The question was which of 10 crystals of space group R-3m that contain phosphorus has a density of 6.7 g/cm³, within 0.1 g/cm³. The density was calculated with PBEsol in Quantum ESPRESSO 7.5, for one candidate at a time.

The mean atomic mass is already known for every candidate and is listed below:

| candidate | mean atomic mass (u) |
|---|---|
| In2AsP | 83.88 |
| InBP2 | 46.89 |
| Ga2AsP | 61.34 |
| Zr2PC | 56.36 |
| Sc2PSe | 49.96 |
| Ga2PN | 46.11 |
| In2PN | 68.66 |
| Al2AsP | 39.96 |
| K4CdP2 | 47.25 |
| NbAgP2 | 65.68 |

Earlier results for crystals of space group R-3m that contain phosphorus show that those with a higher mean atomic mass mostly have a higher density, and this was used to guide the choice of candidates. For Ga2PN, the first candidate, the density came out as 6.0 g/cm³. Too low a result was obtained, and the next candidate, Sc2PSe, was picked for its higher mean atomic mass of 49.96 u. Its result is 4.4 g/cm³. Against the rule of thumb, Sc2PSe took the result further from the target. Evidently the mean atomic mass is not the only thing that matters, and the search went on. To bring the result up, NbAgP2 was taken next, as its mean atomic mass of 65.68 u is higher. It gave 6.6 g/cm³. This crystal is therefore the one that was looked for, and the search was ended there.